Pressure required for a given mean nearest-neighbour distance of MgGeN2 (R3m)

At what pressure does the mean nearest-neighbour distance of MgGeN2 (R3m) equal 1.862 Å to within 0.002 Å? This is determined by PET-OMAD-S calculations in UPET. Only the settings 0, 5, 10 and 15 GPa can be computed.

Run 1: at 0 GPa, result 1.877 Å. Present result: too high. Relevant relation: pressure usually brings the atoms closer together. Next setting: 5 GPa. Result at 5 GPa: 1.861 Å. The tolerance is met, and no further runs are needed. The search took two runs. By interpolation, the setting for exactly 1.862 Å is about 4.69 GPa.